Using LDA in VASP, I searched for the biaxial strain in the (001) plane at which the calculated volume per atom of ZrPtSi (half-Heusler) equals 18.213 Å³ to within 0.020 Å³. Calculations can be carried out only at the following settings: -1.5, -1, -0.5 and 0 %.

My first run used 0 % and gave a value of 18.416 Å³. The value obtained so far was too high. Since stretching a crystal usually gives it more volume, I chose -0.5 % as the next setting, which gave 18.336 Å³. From a linear estimate through the last two points, the target should lie at roughly -1.27 %. I chose -1.5 % as the nearest available setting, which gave 18.179 Å³. The runs at -1.5 % and -0.5 % fall on either side of the target. I therefore tried -1 %, in between, and found 18.257 Å³. For the adjacent settings -1.5 % and -1 %, the results enclose 18.213 Å³ but remain outside the tolerance. I found the closest agreement for -1.5 %, with 18.179 Å³. Linear interpolation between -1.5 % and -1 % suggests that the target corresponds to about -1.28 %.